## A wanted elastic constant C11 sought among crystals that contain magnesium

To identify which of 11 crystals that contain magnesium reaches an elastic constant C11 of 99.84 GPa, within 8.00 GPa, the candidates are calculated in turn with MACE-MPA-0 in MACE.

Values of the formation energy, obtained in earlier calculations, are given for each candidate in the following table.

| candidate | structure | formation energy (eV/atom) |
|---|---|---|
| MgAl4CuO8 | F-43m | −2.7811 |
| MgTiPd2 | P4/mmm | −0.6406 |
| Mg8Hg4TeSe4S7 | P3m1 | −0.9241 |
| Mg5Cd2O7 | R-3m | −2.3124 |
| MgHgSi2S6 | R3 | −0.5215 |
| MgCdHg8Se10 | P3m1 | −0.3571 |
| NaMg14Ta | P-6m2 | 0.1361 |
| MgZnGe2Sb4 | I-4 | −0.0094 |
| MgTeO | R3 | −1.3603 |
| MgHgGe2As4 | I-4 | −0.1058 |
| MgInAu2Sn | P-6m2 | −0.3337 |

For crystals that contain magnesium, a higher formation energy has mostly been found together with a lower elastic constant C11. The next candidate is chosen on this basis. The search starts with MgHgGe2As4, giving 73.54 GPa. Too low a value is obtained, so the search moves to a lower formation energy. For MgCdHg8Se10, with −0.3571 eV/atom, the result is 57.91 GPa. With MgCdHg8Se10, the search moves away from the target despite the rule of thumb, indicating that the formation energy is not all that counts. Further candidates are considered. As the value is too low, MgTiPd2 is calculated next, its formation energy being lower at −0.6406 eV/atom. The result is 94.61 GPa. The target is met by this crystal, so no further candidates are examined.